Share of P replaced by As as a handle on the lattice parameter a of LiZnP (half-Heusler)

We look for the share of P replaced by As that gives LiZnP (half-Heusler) a lattice parameter a of 5.9298 Å, within 0.0100 Å, using RPBE calculations in GPAW. You may choose from 0, 25, 50, 75 and 100 %, and no other settings are possible.

The search begins at 75 %, which gives 5.9880 Å. This is too high, and a single run does not show which way to go, so a second run is made at 100 %. It gives 6.0442 Å.

Taking a straight line through the last two points, the target falls at about 49 %. Running at the nearest setting, 50 %, gives 5.9324 Å. Since this is within the tolerance, no further runs are needed. In total the search took three runs.